## Search over biaxial strain in the (001) plane for a given mean nearest-neighbour distance in Ge (P4_32_12)

For Ge (P4_32_12), the biaxial strain in the (001) plane that gives a mean nearest-neighbour distance of 2.490 Å, within 0.001 Å, is sought here with HSE06 in VASP. Calculations can be carried out only at the following settings: -0.5, 0, +0.5 and +1 %.

A first run at 0 % yields 2.482 Å.

So far the result is too low, and stretching a crystal usually moves its atoms apart. This points to +1 % as the next setting, which yields 2.497 Å.

Using a straight line through the last two runs, the estimate is about +0.53 %. The nearest setting, +0.5 %, yields 2.490 Å.

This is within the tolerance of the target, and the search ends.